### Adjusting the strain along [010] under uniaxial stress until Ta3VN4O4 (Cm) has the wanted band gap

You want to know what strain along [010] under uniaxial stress brings the band gap of Ta3VN4O4 (Cm) to 1.47 eV, give or take 0.01 eV. I find out with r2SCAN in GPAW. Keep in mind that the setup allows -3, -1.5, 0, +1.5 and +3 % and nothing else.

My first run is at 0 %. It gives 1.45 eV. Too low so far, and one point does not show which way to move. A second run at +3 % gives 1.49 eV.

Drawing a straight line through the last two results, I expect the target near +1.5 %. I run the nearest available setting, +1.5 %, and get 1.47 eV. It falls within the tolerance, which ends the search after three runs.

For reference, this table collects every run from the text above, in the order in which I ran them.

| strain (%) | band gap (eV) |
|---|---|
| 0 | 1.45 |
| 3 | 1.49 |
| 1.5 | 1.47 |